Target substitution energy in antimony-doped crystals

Which of 13 antimony-doped crystals has a substitution energy of 0.8 eV, within 0.2 eV? We calculate the substitution energy for one candidate at a time with r2SCAN in the unnamed code.

Earlier calculations provide the distance to the site's neighbours for all candidates, as listed here.

| candidate | crystal structure | defect | mean distance to neighbours (Å) |
|---|---|---|---|
| Ga2HgSe4 | I-4 | Sb-doped, cell of 35 atoms | 2.646 |
| Ti3Co3SiGe2 | P-6 | Sb-doped, cell of 27 atoms | 2.660 |
| BaSr2Ti3O9 | P-3m1 | Sb-doped, cell of 45 atoms | 1.970 |
| Cd5Hg2Te6Se | Imm2 | Sb-doped, cell of 28 atoms | 2.760 |
| Nb3S4 | P6_3/m | Sb-doped, cell of 28 atoms | 2.852 |
| Li2MgBi | P4/mmm | Sb-doped, cell of 32 atoms | 3.050 |
| Mg2Si2AsP3 | C2 | Sb-doped, cell of 32 atoms | 2.634 |
| HfMoAs4 | Cm | Sb-doped, cell of 36 atoms | 2.908 |
| PtSn2 | fluorite | Sb-doped, cell of 24 atoms | 2.832 |
| Nb4As3P | Cm | Sb-doped, cell of 48 atoms | 2.704 |
| Cs2SnI5Br | I4mm | Sb-doped, cell of 36 atoms | 2.894 |
| ZnGeN2 | P3m1 | Sb-doped, cell of 36 atoms | 2.134 |
| AlN | wurtzite | Sb-doped, cell of 72 atoms | 2.234 |

The search relies on a rule for antimony-doped crystals. From earlier results, those with a larger distance to the site's neighbours mostly show a lower substitution energy.

1. First candidate: Sb-doped ZnGeN2. Result: 2.4 eV.
2. This is too high. So a crystal with a larger distance to the site's neighbours is next: Sb-doped AlN, with 2.234 Å. It gives 7.3 eV.
3. The result for Sb-doped AlN moved away from the target, against the rule of thumb. So distance to the site's neighbours is not all that counts. The search goes on. Since the value exceeded the target, Sb-doped Li2MgBi, with its larger distance to the site's neighbours of 3.050 Å, was taken next, giving −0.3 eV.
4. A straight line through the last two results points to a distance to the site's neighbours of about 2.932 Å. So Sb-doped HfMoAs4, with 2.908 Å, is next. This gives 0.5 eV.
5. A straight line through the last two results puts the target at a distance to the site's neighbours of about 2.855 Å. Among those left, Sb-doped Nb3S4 comes nearest (2.852 Å). It gives 4.3 eV.
6. Too high. We pick a candidate with a larger distance to the site's neighbours, Sb-doped Cs2SnI5Br (2.894 Å). The result is 0.8 eV.

This is the crystal the search looked for.